Screening indium-doped crystals by change in volume per atom

Goal: find, among 10 indium-doped crystals, a crystal whose change in volume per atom is within 0.1 % of 2.1 %. The change in volume per atom of each candidate is calculated separately with PET-OMat-S in UPET. Earlier calculations already provide the distance to the site's neighbours for each candidate. These values are:

| candidate | crystal structure | defect | mean distance to neighbours (Å) |
|---|---|---|---|
| Sn2PbSe2S | P3m1 | In-doped, cell of 24 atoms | 3.05 |
| TiCrO4 | Cmmm | In-doped, cell of 24 atoms | 2.14 |
| PdPt3Si2 | C222 | In-doped, cell of 24 atoms | 2.78 |
| Al5As4P | R3m | In-doped, cell of 30 atoms | 2.63 |
| Ti2Ga | P6_3/mmc | In-doped, cell of 36 atoms | 2.89 |
| Si2GeO6 | C2 | In-doped, cell of 36 atoms | 2.02 |
| MgGePb2N4 | I-4 | In-doped, cell of 32 atoms | 2.18 |
| SnPbSeS | R3m | In-doped, cell of 28 atoms | 2.99 |
| MoN | P6_3mc | In-doped, cell of 32 atoms | 2.31 |
| SrSnB2O6 | R-3 | In-doped, cell of 40 atoms | 2.18 |

Among indium-doped crystals, a larger distance to the site's neighbours has mostly gone with a smaller change in volume per atom in earlier results, and the search uses this as a guide.

First, In-doped SrSnB2O6 is calculated. Its change in volume per atom is 1.3 %. The result falls short of the target. Moving to a smaller distance to the site's neighbours, we take In-doped Si2GeO6 (2.02 Å), which gives 2.1 %. With this result the crystal in question is found, after two runs.